We search for the share of Si replaced by Sn that brings the lattice parameter a of Si (I4/mmm) to 7.68 Å ± 0.07 Å, using r2SCAN in VASP. Calculations are available only at 0, 25, 50, 75 and 100 %.

At 100 %, the first calculation yields 8.03 Å.
Since the first run, at the extreme setting, came out too high, the search can only move in one direction. 75 % comes next and gives 7.70 Å.
This meets the target within the tolerance, which ends the search.